To find the biaxial strain in the (001) plane at which Al4SnO8 (C2/m) attains a band gap of 3.35 eV, within 0.01 eV, we performed a series of PBE+D3(BJ) calculations with SIESTA 5.4.2. The structures entering the calculations were taken from an earlier relaxation with PBEsol. Since runs are possible only at -1.5, -0.75, 0, +0.75 and +1.5 %, the answer is restricted to these values.

The first calculation, at -1.5 %, gives 3.59 eV. With the first run at the edge of the range giving too high a value, the search could continue in one direction only, and the run at 0 % then gave 3.48 eV.

From a linear estimate through the previous two runs, the target should lie at about +1.77 %. The closest setting that can be used is +1.5 %, and it gives 3.35 eV. The result is thus within the tolerance, and the search concluded after three runs in total.